The question to be answered is which of 11 films that contain silicon has a work function of 4.908 eV, within 0.030 eV. The work function is calculated for one candidate at a time with r2SCAN in VASP 6.6.1. The table below lists the mean nearest-neighbour distance of the candidates, taken from earlier calculations.

| candidate | crystal structure | film | mean nearest-neighbour distance (Å) |
|---|---|---|---|
| NiSi(100) | Pmmn | 7.4 Å | 2.29 |
| TiTaSi2Ge2(100) | C2 | 6.4 Å | 2.56 |
| MoSiGe(010) | Fdd2 | 11.0 Å | 2.50 |
| V2SiS2N2(11-20) | P-6m2 | 4.5 Å | 1.96 |
| TiTaSi2(11-20) | R-3m | 3.6 Å | 2.44 |
| Pd6Si2Ge(10-10) | P-62m | 5.7 Å | 2.39 |
| Pt2SiGe(100) | Pmma | 4.9 Å | 2.44 |
| FeSi2(110) | fluorite | 7.6 Å | 2.31 |
| TiSi(100) | Pnma | 12.9 Å | 2.46 |
| HfMo2Si6(001) | C222 | 6.5 Å | 2.52 |
| TiSi2(001) | Cmcm | 7.1 Å | 2.45 |

Earlier results for films that contain silicon show that those with a larger mean nearest-neighbour distance mostly have a smaller work function. This is used to guide the choice of the next candidate.

The first candidate is TiSi2(001), and its work function is found to be 4.518 eV. Since the result falls short of the target, the next candidate should have a smaller mean nearest-neighbour distance. Pd6Si2Ge(10-10) is chosen (2.39 Å), and 4.729 eV is obtained. If the last two results are joined by a straight line, the target corresponds to a mean nearest-neighbour distance of roughly 2.34 Å. Among those not yet calculated, FeSi2(110) (2.31 Å) is nearest, and the result is 4.835 eV. A straight-line estimate gives a mean nearest-neighbour distance of approximately 2.25 Å for the target. Of the candidates left, NiSi(100) lies nearest, at 2.29 Å, and a value of 4.960 eV is found. On the basis of the results obtained and the rule used to guide the search, the required crystal is expected to have a mean nearest-neighbour distance between 2.29 Å and 2.31 Å. None of the candidates not yet calculated falls within this interval. The closest value found is that of NiSi(100), 4.960 eV, and the search is therefore ended after four runs.